To find the strain along [001] under uniaxial stress that gives PbCO4 (I4_1md) a volume per atom of 16.435 Å³ (within 0.020 Å³), we ran a series of PBE calculations in VASP. For this question, the choice is limited to -1.5, 0, +1.5 and +3 %, since those are the only settings at which runs are possible.

The first run, at 0 %, gives 16.294 Å³. The current value is too low, and stretching a crystal usually gives it more volume. This points to +3 % as the next setting. The run gives 16.497 Å³.

From a linear estimate through the last two points, the target should be reached at roughly +2.1 %. Running at the nearest setting, +1.5 %, gives 16.396 Å³. No setting meets the tolerance. The target of 16.435 Å³ lies between the results for +1.5 % and +3 %, which are neighbours among the available settings, but neither is close enough. The closest is +1.5 %, at 16.396 Å³. A straight line between the two results reaches the target at about +2.1 %.